### Which of the crystals that contain indium has the band gap we want

The goal: among 10 crystals that contain indium, find a band gap of 0.79 eV. Within 0.10 eV is fine. The band gap comes from LDA, run in GPAW, candidate by candidate. We didn't relax the structures in this step. They'd been relaxed with PBE before. The table lists the mean atomic mass for each candidate. We have those numbers already.

```
candidate	mean atomic mass (u)
Cs2InAuI6 (Pmn2_1)	133.90
AlGaInSb3 (Cm)	96.13
GaInSbN (Pmm2)	80.08
ZnIn2GeO6 (R-3)	46.36
YAl4Ga2InO12 (R3)	32.15
InAgAu3 (P3m1)	162.72
AlGaIn2N4 (Cm)	47.80
In5BSbAs4P (Pm)	86.44
InAgMo2O8 (I-4)	45.22
ScAlGaInO6 (R3)	35.25
```

For crystals that contain indium, a higher mean atomic mass mostly goes with a smaller band gap. That is what earlier results show. So it guides our choice. The first run is AlGaInSb3, and it gives 0.00 eV. Too low. So next we want a lower mean atomic mass. That's GaInSbN, at 80.08 u. It gives 0.00 eV. The value is too low, so we move to a lower mean atomic mass. We take AlGaIn2N4 (47.80 u) and get 0.76 eV. Good. This is the crystal we wanted.